**A search over strain along [001] under uniaxial stress for a target density of KLaSn2O6 (P4/mmm)**

Using SevenNet-l3i5+D3(BJ) in SevenNet, we look for the strain along [001] under uniaxial stress at which the density of KLaSn2O6 (P4/mmm) comes to 6.304 g/cm³, with a tolerance of 0.009 g/cm³. We can only run the calculations at -3, -1.5, 0, +1.5 and +3 %.

The search starts at 0 %, where the result is 6.251 g/cm³. The current value is too low, and stretching a crystal usually lowers its density. The next setting is therefore -3 %. It returns 6.346 g/cm³. A straight line through the last two runs reaches the target at about -1.7 %. The nearest available setting is -1.5 %, which gives 6.298 g/cm³. The result falls within the tolerance, so no further run is needed.